### The lattice parameter a of NaYS2 (R-3m) as a function of pressure

I looked for the pressure at which NaYS2 (R-3m) has a lattice parameter a of 3.887 Å, allowing 0.002 Å either way, and used LDA in SIESTA 5.4.2 for every run. The available settings are 0, 0.5, 1 and 2 GPa. No runs are possible between or beyond these values.

At 0 GPa, the first run gave 3.895 Å. The current value is too high. Pressure usually shortens the lattice parameters, so I chose 0.5 GPa as the next setting. It gave 3.886 Å.

Since this lies within the tolerance, no further runs were needed. The search took two runs in total. Between the runs, an interpolation puts the exact value of 3.887 Å at about 0.444 GPa.